Calculations with PBEsol in ABINIT tell us at which pressure the minimum direct gap of Ta2O5 (I4/mmm) equals 1.72 eV within 0.01 eV. The available runs use 0, 2.5, 5 and 7.5 GPa, and nothing lies in between.

Starting at 0 GPa, we find 1.59 eV.

The search starts at the end of the available range, but the value there is too low. As a result, every remaining candidate lies on one side, and 2.5 GPa comes next. It yields 1.63 eV.

A straight line through the last two runs reaches the target at about 8.1 GPa. The nearest available setting is 7.5 GPa, and it gives 1.73 eV.

With this value inside the tolerance, no further run is needed.

We now gather the runs described so far into one table, keeping the order in which they are carried out.

```
pressure (GPa)  minimum direct gap (eV)
0                                  1.59
2.5                                1.63
7.5                                1.73
```